We search for the strain along [100] under uniaxial stress at which the mean nearest-neighbour distance of Tl2Pt10AsP (Pmmm) reaches 2.5428 Å within 0.0004 Å, computing each run with PBEsol in VASP 6.6.1. The setup permits runs at -2.4, -1.6, -0.8 and 0 %. No intermediate or further settings enter the calculation.

We start at 0 % and obtain 2.5509 Å.

So far the value is too high. We know that stretching a crystal usually moves its atoms apart. The next run therefore uses -0.8 % and returns 2.5487 Å.

Drawing a straight line through the last two results, we expect the target at about -2.95 %. The run at -2.4 %, the nearest setting, yields 2.5428 Å.

At -2.4 % the value is 2.5428 Å, close enough to 2.5428 Å. The search takes three runs.